### Volume per atom of KCoF3 (P4/mmm) as a function of strain along [100] under uniaxial stress

AM05 calculations in SIESTA 5.4.2 locate the strain along [100] under uniaxial stress that gives KCoF3 (P4/mmm) a volume per atom of 13.306 Å³, within 0.008 Å³. The setup permits calculations at -3, -2, -1 and 0 % and at no other settings.

A first calculation at 0 % returns 13.368 Å³.

The current result is too high, and stretching a crystal usually gives it more volume. The search therefore tries -1 % next and obtains 13.308 Å³. The result lies within the tolerance, which ends the search after two runs.